The search covers 9 crystals with the rock-salt structure. Target: a maximum atomic spin moment of 1.707 μB, within 0.100 μB. Each candidate is calculated in turn, with r2SCAN in GPAW. The table lists the mean nearest-neighbour distance for each candidate. The values come from earlier calculations.

```
candidate  mean nearest-neighbour distance (Å)
VCl                                       2.68
CoO                                       2.11
FeO                                       2.14
CoH                                       1.85
MnS                                       2.61
MnO                                       2.24
FeS                                       2.50
NiO                                       2.10
FeSe                                      2.63
```

The choice is guided by earlier results for crystals with the rock-salt structure. There, a larger mean nearest-neighbour distance usually means a larger maximum atomic spin moment. The opening candidate, VCl, yields 3.050 μB. The result exceeds the target. So the search moves to a smaller mean nearest-neighbour distance, picking MnO (2.24 Å). The result is 4.452 μB. Against expectation, MnO moved the result away from the target. The mean nearest-neighbour distance does not explain everything. Since the value lies above the target, we turn to a crystal with a smaller mean nearest-neighbour distance, namely CoH with 1.85 Å, and obtain 1.553 μB. The result falls short of the target. So the search moves to a larger mean nearest-neighbour distance, picking NiO (2.10 Å). The result is 1.707 μB. This crystal fits the requirement. No further candidates are needed.